Screening of crystals of three elements by band gap

A crystal with a band gap of 0.362 eV (tolerance 0.060 eV) is sought among 11 crystals of three elements. Each candidate is calculated in turn, using RPBE in Quantum ESPRESSO. Prior to these calculations, all structures had been relaxed with r2SCAN. Known mean atomic masses of the candidates:

| candidate | structure | mean atomic mass (u) |
|---|---|---|
| SiGe2Sn | I-42d | 73.0 |
| Ag2CO3 | P6_3/mmc | 46.0 |
| AgNbO3 | cubic perovskite | 49.8 |
| SiSn3O8 | Immm | 42.7 |
| TaNbC | P-3m1 | 95.3 |
| Ca4Sb2O | I4/mmm | 60.0 |
| Hf3SiO8 | Immm | 57.6 |
| TiTa5N3 | Cm | 110.5 |
| MgHgSe2 | P6_3mc | 95.7 |
| TaNbP2 | P3m1 | 84.0 |
| Ca4Bi2O | I4/mmm | 84.9 |

The selection was guided by earlier results for crystals of three elements, according to which those with a higher mean atomic mass mostly have a smaller band gap. The search begins with TaNbC, which gives 0.000 eV. This is too low, so a crystal with a lower mean atomic mass is taken next: TaNbP2, with 84.0 u. It gives 0.000 eV. Too low. Next is SiGe2Sn, whose mean atomic mass is lower (73.0 u). Result: 0.405 eV. This crystal is the one sought, and the search ends here.